For La3Ti2N3O4 (I-4m2) I look for the pressure that brings the volume per atom to 12.563 Å³ within 0.040 Å³. The runs are PBEsol calculations done in VASP 6.6.1. Only the settings 0, 4, 8 and 12 GPa are open to calculation.

At 12 GPa the result is 12.318 Å³. The value so far is too low. Since pressure lowers the volume per atom, I move to 4 GPa, which gives 12.775 Å³. The linear estimate through the last two points is 7.7 GPa. Taking the nearest available setting, 8 GPa, I obtain 12.536 Å³. The result falls inside the tolerance, and I stop the search at this point.